Finding the thickness of a film with (110) faces that gives HgS (zinc blende) a chosen band gap

For HgS (zinc blende), we search for the thickness of a film with (110) faces that brings the band gap to 0.26 eV, allowing a deviation of 0.05 eV. All runs use PBEsol in VASP. Only the following settings are available for runs: 4.2, 8.3, 12.5 and 16.6 Å.

A first calculation at 4.2 Å yields 1.21 eV. The result at the extreme setting exceeds the target, which leaves settings on a single side. Of these, 12.5 Å is the next to run, and it returns 0.41 eV. The change was in the right direction but too small. Going further, to 16.6 Å, we find 0.24 eV. This result is close enough to the target of 0.26 eV, and we stop here after three runs.